Screening of crystals of four elements for a specified minimum direct gap

To determine which of 11 crystals of four elements has a minimum direct gap of 1.94 eV (tolerance 0.10 eV), successive PBEsol calculations were performed in GPAW, one candidate at a time. Earlier calculations provide the formation energy of each candidate. These are collected in the following table.

| candidate | structure | formation energy (eV/atom) |
|---|---|---|
| CsYBr2Cl2 | R3m | -2.097 |
| MgCd3Te2Se2 | Pm | -0.577 |
| BaLi3GaTe4 | P-43m | -0.680 |
| MgCdC2O6 | R-3 | -1.769 |
| CdHgSn2Te4 | Cm | -0.197 |
| SrCaHf2O6 | Fm-3m | -3.304 |
| Sc2SnPbO6 | R-3 | -2.438 |
| Li2GePbS4 | I-4 | -0.740 |
| CaTi2ZnO6 | P4/mmm | -2.534 |
| Ag6HS2Cl | C2 | -0.052 |
| MgZnAs2O7 | C2 | -1.591 |

In previous work on crystals of four elements, crystals with a higher formation energy were found for the most part to have a smaller minimum direct gap. This observation informed the order in which candidates were examined.

The initial candidate was MgCd3Te2Se2, whose minimum direct gap came out at 0.46 eV. To raise the value, a candidate with a lower formation energy was selected. MgZnAs2O7, with -1.591 eV/atom, gave 2.78 eV. To lower the value, a candidate with a higher formation energy was selected. Li2GePbS4, with -0.740 eV/atom, gave 1.69 eV. The search was therefore concluded without a match. The results, taken together with the guiding rule, place the formation energy of the sought crystal between -1.591 eV/atom and -0.740 eV/atom, whereas no remaining candidate lies in that interval. Of the crystals examined, Li2GePbS4 came nearest, with 1.69 eV.